Tuning the density of ReWSe3S (P3m1) through the pressure

The question was what pressure brings the density of ReWSe3S (P3m1) to 9.9 g/cm³, give or take 0.1 g/cm³. I searched for the answer with PBE+D3(BJ) in VASP 6.6.1. The settings available to me are 0, 1, 2 and 4 GPa, and nothing in between.

At 0 GPa, the first result was 9.3 g/cm³. The last result was too low, and since pressure raises the density, 1 GPa was the sensible next setting. That run gave 9.5 g/cm³. Still not far enough, so I pushed on to 2 GPa, which gave 9.6 g/cm³. A linear estimate from the two latest runs gives about 5.0 GPa. The nearest available setting is 4 GPa, and there the result was 9.9 g/cm³. That falls within the tolerance, so I did not need further runs. It took four runs in all.